At what thickness of a film with (001) faces does Y (fcc) have a density of states near the Fermi level of 1.90 states/eV per atom, within 0.05 states/eV per atom? This is determined by calculation, using revPBE in PySCF 2.15.1. The crystal structures were relaxed beforehand with PBEsol. For this study, calculations are possible at 5, 7.5, 9.9 and 12.4 Å and at no other setting.

A first calculation at 5 Å yields 2.81 states/eV per atom. Because the first setting was at the edge of the range and its value was too high, the remaining settings all lie in one direction. 9.9 Å follows and returns 2.01 states/eV per atom.

Still short of the target, though moving towards it. At 12.4 Å, further on, the result is 1.89 states/eV per atom. This is within tolerance of the target, so the search ends after three runs.

A complete record of the runs, in order of execution, is given in the table below.

| thickness (Å) | DOS within 0.2 eV of the Fermi level (states/eV per atom) |
|---|---|
| 5 | 2.81 |
| 9.9 | 2.01 |
| 12.4 | 1.89 |